Picking one of the crystals of space group R-3 by its formation energy

In this exercise we look among 13 crystals of space group R-3 for one with a formation energy of -0.59 eV/atom, within 0.09 eV/atom. The formation energy is calculated for one candidate at a time with PBEsol in VASP 6.6.1.

Before starting, we gather the mean nearest-neighbour distance of each candidate from earlier calculations in the following table.

```
candidate    mean nearest-neighbour distance (Å)
AlGaSe3                                     2.52
Ga2O3                                       1.92
Ba2SrTeO6                                   2.14
TiNbAl10                                    2.74
Zr3Hf3AlSn                                  2.80
MgSnSe3                                     2.66
Mo6SbSe8                                    2.54
TaHO3                                       1.62
WTeO6                                       1.91
TaNbAl10                                    2.74
LiMnCl3                                     2.47
ScFeBi2O6                                   2.11
La4ZrHf2O12                                 2.13
```

We can guide the search with a trend seen in earlier results for crystals of space group R-3: where the mean nearest-neighbour distance is larger, the formation energy is mostly higher as well.

1. The calculation for LiMnCl3, our first candidate, yields -1.37 eV/atom.
2. Because the value is below the target, we look for a larger mean nearest-neighbour distance and take TiNbAl10 (2.74 Å). Its result is -0.23 eV/atom.
3. From the last two results, a linear estimate gives a mean nearest-neighbour distance of roughly 2.65 Å. Among the candidates left, MgSnSe3 is nearest with 2.66 Å. The result is -0.65 eV/atom.

With this result the search is over, because this crystal is the one being sought.